Finding the biaxial strain in the (001) plane that gives ZrAlCN (P4/mmm) the minimum optical phonon frequency we want

Our goal here is a minimum optical phonon frequency of 79 cm⁻¹ for ZrAlCN (P4/mmm), within 4 cm⁻¹. We vary the biaxial strain in the (001) plane and calculate each setting with PET-OMAD-S in UPET. We can only run calculations at -1.5, -0.75, 0, +0.75 and +1.5 %, so those are the settings we have to work with.

At +1.5 %, our first calculation gives 135 cm⁻¹. Starting at an end of the range, we get a value that is too high. That leaves one direction to search in. +0.75 % comes next and gives 116 cm⁻¹. A straight line through the last two runs hits the target at about -0.71 %. The nearest setting we can use is -0.75 %, and it gives 78 cm⁻¹. This one lands close enough to 79 cm⁻¹, inside the tolerance, and the search ends.